The search covers 11 crystals that contain aluminium, looking for a degree of spin polarisation near the Fermi level of 81.3 % give or take 2.0 %. Each candidate is calculated in turn, with PBE in Quantum ESPRESSO 7.5. Before these calculations, each structure was relaxed using PBEsol.

The table lists the mean atomic mass of each candidate, which is already known.

```
candidate           mean atomic mass (u)
ScTiAl2O6 (P-3m1)                     24
AlCo2Ni (C2/m)                        51
TiAlCoIr (Pmmm)                       82
AlCo (R-3m)                           43
MnAl (CsCl type)                      41
AlFe3Ge (Pm-3m)                       53
Al2Co2Cu (I4/mmm)                     47
Al3CoRh4 (P3m1)                       69
AlFeCo2 (Heusler)                     50
TiAl3N4 (Pm)                          23
MnAl2ReSn2 (P-4m2)                    89
```

Among crystals that contain aluminium, a higher mean atomic mass has mostly gone with a lower degree of spin polarisation near the Fermi level in earlier results. The search uses this as a guide, within crystals that contain aluminium.

The search starts with TiAl3N4, whose degree of spin polarisation near the Fermi level comes out at 84.7 %.

Above the target, so the search moves to a higher mean atomic mass. ScTiAl2O6, with 24 u, gives 100.0 %.

Against the rule of thumb, ScTiAl2O6 ends up further from the target. Clearly mean atomic mass is not the only factor. The search goes on. Since the value is too high, MnAl is chosen for its higher mean atomic mass of 41 u. Its result is 81.6 %.

This is the crystal that was looked for, so the search ends here.